Goal: a mean nearest-neighbour distance of 2.786 Å for PtSn4 (Ccce), within 0.002 Å, by tuning the biaxial strain in the (001) plane. Calculations: r2SCAN in VASP. For this, I am restricted to runs at -3.6, -2.4, -1.2 and 0 %.

Run 1 at -3.6 %: 2.767 Å. The current value is too low, and stretching a crystal usually moves its atoms apart. That points me to -2.4 %, which came out at 2.779 Å. The linear estimate from the last two runs is about -1.7 %. I used -1.2 %, the closest setting, and got 2.790 Å. I found no setting that works. Between the adjacent settings -2.4 % and -1.2 % the result passes through 2.786 Å, but neither run is within tolerance. The nearer one is -1.2 % at 2.790 Å. Drawing a straight line between the two results, I would expect the target at roughly -1.6 %.

For the record, these are all the runs in the order they were made.

```
strain (%)	mean nearest-neighbour distance (Å)
-3.6	2.767
-2.4	2.779
-1.2	2.790
```